The target is a shear modulus of 17.68 GPa, within 4.00 GPa, among 12 crystals of space group P6/mmm that contain silicon. Each candidate's shear modulus is calculated in turn with MACE-MPA-0 in MACE 0.3.16. Previous calculations provide the formation energy for all candidates, as follows:

| candidate | formation energy (eV/atom) |
|---|---|
| YAlCo3Si | -0.5640 |
| YMn6Si4Ge2 | -0.3989 |
| CaZrNi6Si4 | -0.6177 |
| ZrCo6Si6 | -0.5763 |
| NbCo6Si6 | -0.4996 |
| VCo6Si6 | -0.4567 |
| MgCo6Si6 | -0.4249 |
| SrSi2 | -0.3243 |
| YMn6Si2Ge2Sn2 | -0.2687 |
| YAg3Si2 | -0.0792 |
| HfCo6Si6 | -0.5612 |
| LaAg3Si2 | -0.1172 |

Earlier results for crystals of space group P6/mmm that contain silicon show that those with a higher formation energy mostly have a lower shear modulus. I used this to choose the candidates.

I started with YMn6Si4Ge2. Its shear modulus comes out as 81.86 GPa. The result is above the target, so I took LaAg3Si2, with a higher formation energy of -0.1172 eV/atom. It gives 17.82 GPa. The result for LaAg3Si2, 17.82 GPa, meets the target of 17.68 GPa. That took two runs.